## Screening point defects in crystals that contain zinc for a target substitution energy

Which of 9 point defects in crystals that contain zinc has a substitution energy of 0.600 eV, within 0.100 eV? The substitution energy is calculated for one candidate at a time with SevenNet-l3i5+D3(BJ) in SevenNet. Earlier calculations give the change in volume per atom of each candidate, as listed below.

| candidate | crystal structure | defect | change in volume (%) |
|---|---|---|---|
| Cu2ZnSnS4 | I-42m | Mn-doped, cell of 32 atoms | 1.3 |
| InGaZnO4 | R3m | Si-doped, cell of 28 atoms | -1.2 |
| ZnBeO2 | I-42d | Bi-doped, cell of 32 atoms | 3.6 |
| Zn4GeSnO8 | F-43m | Bi-doped, cell of 28 atoms | 6.8 |
| Zn2CuAs2O8 | P-1 | P-doped, cell of 26 atoms | -2.3 |
| MgZn3O4 | I-42m | In-doped, cell of 32 atoms | 2.1 |
| Cu2ZnSnSe4 | I-4 | Bi-doped, cell of 32 atoms | 1.0 |
| ZnSe2 | Pa-3 | Br-doped, cell of 24 atoms | 0.7 |
| ZnCdSeS | R3m | Al-doped, cell of 32 atoms | 0.6 |

Among point defects in crystals that contain zinc, a larger change in volume per atom has mostly gone with a higher substitution energy in earlier results, and the search uses this as a guide.

Starting with Mn-doped Cu2ZnSnS4, the substitution energy comes out at -0.511 eV. The value falls short of the target. Next is In-doped MgZn3O4, which has a larger change in volume per atom (2.1 %), and it gives 0.595 eV. With this result the target is met, and the search among the crystals is complete.